Among 15 crystals that contain copper, I look for one with an elastic constant C33 of 268.83 GPa, allowing 20.00 GPa either way. Each candidate is calculated separately with r2SCAN in VASP.

I start from the mean nearest-neighbour distance of each candidate, known from earlier calculations:

| candidate | mean nearest-neighbour distance (Å) |
|---|---|
| InCuSe2 (P-4m2) | 2.4737 |
| NbCu3Te4 (I-42m) | 2.5878 |
| Cu2PbS2 (I4/mmm) | 2.5417 |
| GaInCu2O4 (P-3m1) | 1.9077 |
| Y2CuAgO4 (P-6m2) | 2.0222 |
| TlCuS2 (P-4m2) | 2.3762 |
| GaCuO2 (R-3m) | 1.8898 |
| In2CuBiSe2 (I-4m2) | 2.6054 |
| Sc2CuAgO4 (P-6m2) | 1.9937 |
| TlCuSe2 (P-4m2) | 2.4932 |
| CuAgBi2O4 (P-6m2) | 2.0486 |
| Mg2InCuS4 (I-42m) | 2.3780 |
| GaCuSe2 (I-42d) | 2.4149 |
| Al2CuAgO4 (P-6m2) | 1.9179 |
| CuO (wurtzite) | 1.9059 |

Earlier results for crystals that contain copper show that those with a larger mean nearest-neighbour distance mostly have a lower elastic constant C33. I use this to guide my choice. First I calculate Al2CuAgO4, which gives 549.47 GPa. Since the value is too high, I choose a crystal with a larger mean nearest-neighbour distance, namely Mg2InCuS4 at 2.3780 Å. Its result is 84.20 GPa. The result lies below the target. Next I take CuAgBi2O4, with a smaller mean nearest-neighbour distance of 2.0486 Å, and obtain 204.38 GPa. The value falls short of the target, so I move to Sc2CuAgO4, whose mean nearest-neighbour distance of 1.9937 Å is smaller. The calculation gives 372.23 GPa. If I draw a straight line through the last two results, the target falls at a mean nearest-neighbour distance of about 2.0275 Å. The closest remaining candidate is Y2CuAgO4, at 2.0222 Å, and it yields 278.35 GPa. This is the crystal I was looking for, so the search ends here.